# A target density among crystals of two elements

Using LDA in VASP, we calculate the density of 9 crystals of two elements one at a time until one reaches 9.2 g/cm³, within 0.3 g/cm³.

For each candidate, the mean atomic mass is known in advance, as the following table shows.

| candidate | mean atomic mass (u) |
|---|---|
| MnO2 (P-3m1) | 28.98 |
| PbF2 (fluorite) | 81.73 |
| AuSn (NiAs type) | 157.84 |
| AlIr (CsCl type) | 109.60 |
| YSb (zinc blende) | 105.33 |
| PbSe (NiAs type) | 143.09 |
| SiTe2 (fluorite) | 94.43 |
| ZrAs5 (F-43m) | 77.64 |
| LiSc (CsCl type) | 25.95 |

To decide which candidate to try, we rely on earlier results for crystals of two elements, in which those with a higher mean atomic mass mostly also have a higher density.

SiTe2 is calculated first, and its density is 6.0 g/cm³.

As this falls short, the next choice is PbSe, whose mean atomic mass of 143.09 u is higher, and its result is 8.5 g/cm³.

On a straight line through the last two points, the target corresponds to a mean atomic mass of about 156.71 u. We therefore take AuSn, whose mean atomic mass of 157.84 u is the closest left, and obtain 11.9 g/cm³.

After three runs, the search stops without finding the crystal it was meant to find. The rule behind the search and the values obtained so far place the wanted mean atomic mass between 143.09 u and 157.84 u, but no remaining candidate has a mean atomic mass in that range. Of the crystals computed, PbSe came closest, with 8.5 g/cm³.